Which of the crystals of space group Immm that contain germanium has the formation energy we need

Which of these 11 crystals of space group Immm that contain germanium has a formation energy of -0.15 eV/atom, to within 0.02 eV/atom? We work through them one at a time with PBE in VASP. The following table collects the volume per atom of the candidates from earlier calculations.

| candidate | volume per atom (Å³) |
|---|---|
| Ti9Co4NiGe8 | 14.8 |
| Ge2SnTeSe2 | 26.1 |
| Ge2SnSe3 | 24.4 |
| Lu2Mn2SiGe3 | 17.8 |
| YFe10Ge2 | 13.1 |
| Sm3Cr4Ge4 | 20.2 |
| Ge2SnTe3 | 29.1 |
| GeSn3O8 | 11.9 |
| ZrNiGe2 | 17.2 |
| Hf9Ni5Ge8 | 16.6 |
| Ge2SnS3 | 21.7 |

Among crystals of space group Immm that contain germanium, a larger volume per atom mostly goes with a higher formation energy, according to earlier results. This tells us where to look first. Our first calculation is for Ti9Co4NiGe8: -0.56 eV/atom. Too low. The next candidate is Sm3Cr4Ge4, with a larger volume per atom of 20.2 Å³, and it gives -0.27 eV/atom. A linear estimate from the last two results points to a volume per atom of about 22.4 Å³. The closest remaining candidate is Ge2SnS3, at 21.7 Å³. It gives -0.26 eV/atom. Since we fell short, we look for a larger volume per atom. Ge2SnTeSe2, at 26.1 Å³, gives -0.21 eV/atom. That is too low, so next we take a crystal with a larger volume per atom: Ge2SnTe3, whose volume per atom is 29.1 Å³. It gives -0.14 eV/atom. That is within the tolerance, so this is the crystal we were looking for.